The task is to find the strain along [100] under uniaxial stress at which the uniaxial stress of Li5TaO5 (C2/m) reaches -1.3 GPa, within 0.2 GPa. This is determined by calculations with rSCAN in VASP 6.6.1. Calculations are available only at the following settings: -1.6, -0.8, +0.8 and +1.6 %.

At +1.6 %, the calculated value is 2.4 GPa.

More stretching needs more tensile stress, and the value so far is too high. The next run accordingly uses +0.8 % and yields 1.2 GPa.

A straight line through the last two points meets the target at about -0.87 %, so the next run is at -0.8 %, the nearest available setting. It gives -1.3 GPa.

The result is within the tolerance, so no further runs are needed. Total: three runs.

For reference, the runs are tabulated below in the order in which they were carried out.

| strain (%) | uniaxial stress (GPa) |
|---|---|
| 1.6 | 2.4 |
| 0.8 | 1.2 |
| -0.8 | -1.3 |